For Ta4Nb3C7 (R-3m), the aim is a mean nearest-neighbour distance of 2.229 Å, within 0.002 Å. The question is what biaxial strain in the (0001) plane gets there, and PET-MAD-S 1.6 calculations in UPET answer it. Runs are possible at -3, -1.5, 0, +1.5 and +3 %, and at no other settings.

The search opens at +1.5 %, with a result of 2.240 Å. It is well established that stretching a crystal usually moves its atoms apart. Given that the current value is too high, 0 % is the natural next choice, and it yields 2.229 Å. This lands close enough to the target of 2.229 Å, and the search stops there.